### The band gap of crystals that contain calcium and the search for a target value

A band gap of 5.14 eV is wanted, within 0.09 eV. The candidates are 9 crystals that contain calcium. Each is calculated in turn, with rev-vdW-DF2 in VASP.

For each candidate, formation energy has already been calculated. The results are given in the table.

| candidate | formation energy (eV/atom) |
|---|---|
| CaZnSn2Se4 (P4mm) | -0.667 |
| CaSiN2 (P-6m2) | 0.658 |
| Ca2TaBiO6 (Pmm2) | -2.571 |
| Ca2N (R-3m) | -0.902 |
| CaSn2O3 (P4/nmm) | -1.883 |
| CaSn3O4 (Cm) | -1.737 |
| CaCl2 (R-3m) | -2.588 |
| CaZnGeBi2 (P-6m2) | -0.127 |
| Ca3SnBr8 (P3m1) | -1.999 |

For crystals that contain calcium, earlier results indicate that a higher formation energy mostly goes with a smaller band gap. The candidates are chosen with this in mind.

The first candidate is CaSiN2. Its band gap comes out as 0.00 eV. This is too low. So a crystal with a lower formation energy is taken next: CaCl2, with -2.588 eV/atom. It gives 5.10 eV. With this crystal, the search is complete after two runs.